This section identifies which of 10 crystals of space group Imm2 reaches a formation energy of -1.0980 eV/atom to within 0.0900 eV/atom. Each candidate is calculated in turn with SevenNet-l3i5+D3(BJ) in SevenNet 0.13.0. Values of mean nearest-neighbour distance for all candidates, known from earlier calculations, are collected in the table below.

```
candidate   mean nearest-neighbour distance (Å)
MgSc2PbO6                                2.0528
TaNbN2                                   2.2054
AlIn2SbAs2                               2.6042
Al2GaSb3                                 2.6418
Si3Sn3N8                                 1.9106
YAl2InO6                                 1.9520
Sb2CO5                                   1.7115
AlInCu2O4                                1.8969
YScAl3N5                                 2.0652
ZnSiO3                                   1.8326
```

Among crystals of space group Imm2, a larger mean nearest-neighbour distance mostly goes with a higher formation energy, according to earlier results. The search uses this trend.

AlInCu2O4 is calculated first and gives a formation energy of -1.5655 eV/atom. The value is too low. We therefore turn to MgSc2PbO6, whose mean nearest-neighbour distance is larger at 2.0528 Å, and obtain -2.5323 eV/atom. The result for MgSc2PbO6 moved away from the target, against the rule of thumb, so the mean nearest-neighbour distance is not the only factor. The search continues. Since the result falls short of the target, the next candidate has a larger mean nearest-neighbour distance. This is Al2GaSb3 (2.6418 Å), which gives -0.0872 eV/atom. Since the result exceeds the target, the next candidate has a smaller mean nearest-neighbour distance. This is TaNbN2 (2.2054 Å), which gives -1.1110 eV/atom. This crystal is therefore the one sought, found after four runs.